Calculations with r2SCAN in the unnamed code were run to find the biaxial strain in the (010) plane that brings the mean nearest-neighbour distance of GaAl3N4 (Pm) to 1.8975 Å, within 0.0020 Å. Runs are restricted to -2, -1, 0, +1 and +2 %, and no intermediate settings can be computed.

The search begins at 0 %, which gives 1.8935 Å. It is known that stretching a crystal usually moves its atoms apart. As the current value is too low, the next setting is +2 %, and it gives 1.9093 Å. With the target bracketed by 0 % and +2 %, the run at +1 % follows, giving 1.9018 Å. Although 1.8975 Å lies between the results for 0 % and +1 %, two neighbouring settings, neither is within the tolerance, and the search stops without a match. The nearer is 0 %, giving 1.8935 Å. Linear interpolation between them reaches the target at about +0.5 %.

Below, the runs appear in the sequence in which they were carried out.

| strain (%) | mean nearest-neighbour distance (Å) |
|---|---|
| 0 | 1.8935 |
| 2 | 1.9093 |
| 1 | 1.9018 |